Calculations with PBE in VASP 6.6.1 were run on one candidate at a time to find which of 11 crystals that contain tellurium had a shear modulus of 25 GPa, within 1 GPa.

For each candidate, mean nearest-neighbour distance was available from earlier calculations and is shown here.

\begin{tabular}{lrr}
\hline
candidate & structure & mean nearest-neighbour distance (Å) \\
\hline
Mg3Cd3TeSe2S3 & P31m & 2.541 \\
Be2Cd2Te3Se & R3m & 2.481 \\
MgZnTe2 & P3m1 & 2.716 \\
Zn3CdTe2Se2 & Fmm2 & 2.576 \\
Zn4TeSe2O & P-42m & 2.266 \\
Mg2CdHgTe4 & Cm & 2.830 \\
ZnCdHgTe3 & Cm & 2.743 \\
Pb5Te4Se & C2/m & 3.205 \\
Cd4TeS3 & Pmm2 & 2.609 \\
Be2TeS & P-4m2 & 2.238 \\
Mg3CdTe2Se2 & Cmm2 & 2.678 \\
\hline
\end{tabular}

Among crystals that contain tellurium, a larger mean nearest-neighbour distance had mostly gone with a lower shear modulus in earlier results, and the choice was guided by this.

1. The first calculation, for Zn3CdTe2Se2, gave 21 GPa.
2. Since the last result fell short of the target, Be2Cd2Te3Se was tried next, as its mean nearest-neighbour distance of 2.481 Å was smaller. It gave 22 GPa.
3. The result was below the target, so the next candidate had a smaller mean nearest-neighbour distance. This was Zn4TeSe2O (2.266 Å), which gave 26 GPa.

This crystal was accepted as the one sought, which ended the search.